Mn3Co3Sn2 (Amm2): density against biaxial strain in the (001) plane

Question: at which biaxial strain in the (001) plane does the density of Mn3Co3Sn2 (Amm2) reach 8.788 g/cm³, within 0.010 g/cm³? We answer this with PBE calculations in the unnamed plane-wave code. The list of possible settings is fixed: -3, -2, -1 and 0 %. Runs at other settings are not possible.

Run 1 is at 0 % and gives 8.686 g/cm³. The last result is too low. The relevant physics is that stretching a crystal usually lowers its density. -2 % lies on the side this suggests. Its result is 8.882 g/cm³. The last two runs suggest, by a straight line, a setting of about -1.0 %. The closest we can use is -1 %. It gives 8.785 g/cm³. This matches 8.788 g/cm³ within the tolerance. No further runs are needed.